Matching a set Young's modulus within crystals that contain tantalum

Which of these 12 crystals that contain tantalum has a Young's modulus of 380 GPa, within 6 GPa? We find out by calculating one candidate after another with PET-MAD-S 1.6 in UPET.

Earlier calculations give the formation energy for each candidate, as follows.

| candidate | structure | formation energy (eV/atom) |
|---|---|---|
| Ta2NbV3N6 | P-6 | -1.247 |
| TaC | NiAs type | -0.368 |
| Zr2Ta3C5 | I4/mmm | -0.855 |
| TaMo2N3 | P6_3/mmc | -0.708 |
| TaW2Mo2 | Cm | -0.076 |
| HfTa5C6 | P-3m1 | -0.806 |
| Hf2TaNbN4 | P-6m2 | -1.613 |
| TaW2MoSi8 | P2/m | -0.358 |
| TaNbCN | P321 | -0.828 |
| Ta2MoCN2 | Amm2 | -0.809 |
| TaWMo2P4 | Pmm2 | -0.678 |
| Ta5NbN6 | P-62m | -1.307 |

Earlier results for crystals that contain tantalum show that those with a higher formation energy mostly have a lower Young's modulus. That guides the choice here.

The first crystal calculated is TaC. Result: 446 GPa. Too high, so we go to a higher formation energy: TaW2Mo2 (-0.076 eV/atom), which gives 259 GPa. Linear estimate from the last two results: a formation energy of about -0.265 eV/atom. The closest remaining candidate is TaW2MoSi8 (-0.358 eV/atom). Result: 375 GPa. This crystal meets the condition, and the search ends here.